A worked search through crystals that contain arsenic for a given band gap

The question is which of 11 crystals that contain arsenic has a band gap of 0.409 eV, within 0.050 eV. It is answered by calculating the band gap of the candidates one by one, with PBE+D3 in GPAW. For the relaxation of the crystal structures, which was done before these calculations, PBE had been used.

The mean atomic mass of each candidate is already known and is listed in the following table.

```
candidate,structure,mean atomic mass (u)
Al7As4P3,C2,42
AlGaSbAs,P3m1,73
Al2Ga2InAs4P,Cm,64
InAs,zinc blende,95
GaInAs2,P-4m2,84
In4Sb3As,Amm2,112
Al2Ga4As3P3,P-4m2,54
Al7Sb2As2P3,P1,48
AlGa2As2N,Imm2,55
GaInAsP,Pc,73
AlGa3In2As6,C2,76
```

From earlier results it is known that, for crystals that contain arsenic, the band gap is mostly smaller when the mean atomic mass is higher. This rule, which is limited to crystals that contain arsenic, is followed here. First, AlGa2As2N is calculated, and a value of 0.000 eV is found. This result is too low, so a crystal with a lower mean atomic mass is chosen next: Al7As4P3, whose mean atomic mass is 42 u. It gives 1.506 eV. A higher mean atomic mass should bring the value down, so Al2Ga4As3P3 is chosen, with 54 u. Its result is 1.216 eV. The search ends without a match. From the results obtained so far and the rule used to guide the search, the wanted crystal is expected to have a mean atomic mass between 54 u and 55 u, but none of the untried candidates falls in that range. The closest result, 0.000 eV, was obtained for AlGa2As2N.